### Finding a crystal with a set maximum zone-centre phonon frequency without LO shift among crystals of three elements

I searched 9 crystals of three elements for one with a maximum zone-centre phonon frequency without LO shift of 386 cm⁻¹, allowing 20 cm⁻¹ either way. The maximum zone-centre phonon frequency without LO shift of each candidate came from a separate PBEsol calculation in SIESTA 5.4.2. The table below lists the mean nearest-neighbour distance for each candidate, as known from earlier calculations.

| candidate | structure | mean nearest-neighbour distance (Å) |
|---|---|---|
| K2LiAs | P6_3/mmc | 3.0986 |
| Sr5AlCd4 | P4/mmm | 3.3868 |
| Y2PF3 | Cmmm | 2.2561 |
| AgHF2 | R-3m | 1.4775 |
| MgGeN2 | R-3m | 2.0990 |
| LiSbTe2 | R-3m | 3.0119 |
| AlBP2 | P-4m2 | 2.1213 |
| Lu3InC | Pm-3m | 2.5549 |
| AgMoO3 | cubic perovskite | 2.0981 |

Among crystals of three elements, a larger mean nearest-neighbour distance has mostly gone with a lower maximum zone-centre phonon frequency without LO shift in earlier results. I used that to guide the choice.

1. I started with MgGeN2, which gives 660 cm⁻¹.
2. The value is too high. Going to a larger mean nearest-neighbour distance leads to Lu3InC at 2.5549 Å, which gives 387 cm⁻¹.

That is close enough to 386 cm⁻¹, so the search stops with this crystal.